Goal: find, among 9 crystals that contain germanium, a crystal with a volume per atom of 25.06 Å³, within 0.60 Å³. We run GFN1-xTB in tblite on one candidate at a time. Here's the mean atomic mass of each candidate, which we already know:

| candidate | mean atomic mass (u) |
|---|---|
| GeC (WC type) | 42 |
| SiGe2Sn3 (Imm2) | 88 |
| Si5Ge3SnC3 (Pm) | 43 |
| SiGe9Sn2 (Cm) | 77 |
| Ga4GeO8 (C2/m) | 37 |
| Si4GeSnN8 (P1) | 30 |
| NbSi3Ge2C2 (Cm) | 43 |
| Si2GeC (Ama2) | 35 |
| Si3Ge4Sn2C (R3m) | 62 |

Here's a helpful pattern: among crystals that contain germanium, the mean atomic mass and the volume per atom tend to rise together. A higher mean atomic mass mostly means a larger volume per atom. Starting with Si4GeSnN8, the result is 11.11 Å³. This is too low. A crystal with a higher mean atomic mass is next. This is SiGe9Sn2, with a mean atomic mass of 77 u. It gives 25.22 Å³. This crystal fits, and the search ends after two runs.